Suppose we need the band gap of Sc2AlInO6 (R3) to be 3.66 eV, within 0.01 eV. We find the biaxial strain in the (0001) plane that achieves this by calculating with LDA in the unnamed code at one setting after another. Only a fixed set of settings is available for the runs, namely 0, +0.5, +1 and +1.5 %.

Our first calculation is at 0 %. The result is 3.69 eV.

With the starting setting at one extreme and its result too high, the remaining options all lay in one direction. Following that direction, +1 % was run next and gave 3.51 eV.

Since the target falls between what we got at 0 % and at +1 %, the next run is at +0.5 %, in between. The result is 3.62 eV.

Neither 0 % nor +0.5 % gives a result within the tolerance, although the target of 3.66 eV lies between them and they are neighbours among the available settings. We therefore take 0 % as the closest, with 3.69 eV. If the result changed linearly between the two, the target would be reached at about +0.21 %.